### Searching crystals of space group P2/m for a crystal with a chosen transverse speed of sound

Among 14 crystals of space group P2/m, the search looks for one whose transverse speed of sound comes to 2.83 km/s, give or take 0.09 km/s, calculating candidates one by one with SevenNet-l3i5 in SevenNet.

Each candidate's mean nearest-neighbour distance has been calculated before, and those values are collected below.

```
candidate	mean nearest-neighbour distance (Å)
YSc4GaN6	2.2380
LiScNbS4	2.5250
Mn2FeNi	2.4374
FeCoNiPd	2.5753
MgZnSi2O6	1.7757
AlGaCu2O4	1.8958
Fe2NiRu	2.5170
Mg4HfSnO8	2.0545
Hf2TiTaO8	2.0303
YAl2GaN4	2.0912
Mn3FeSb4	2.6658
TaNb2In	2.8241
CoNiPt2	2.6297
FeNiPt2	2.6564
```

The choice is guided by a trend seen in earlier results for crystals of space group P2/m: those with a larger mean nearest-neighbour distance mostly have a lower transverse speed of sound. The search starts with Mn2FeNi, which gives 3.29 km/s. The value lies above the target. A larger mean nearest-neighbour distance is needed, and CoNiPt2, with 2.6297 Å, gives 2.19 km/s. Drawing a straight line through the two latest results suggests a mean nearest-neighbour distance of roughly 2.5178 Å. The nearest remaining candidate is Fe2NiRu, at 2.5170 Å, which yields 2.57 km/s. The search closes here with nothing found. The results so far, read together with the rule that guided each choice, place the wanted mean nearest-neighbour distance between 2.4374 Å and 2.5170 Å. No candidate left to try lies in that range, and the closest any result came was Fe2NiRu's 2.57 km/s.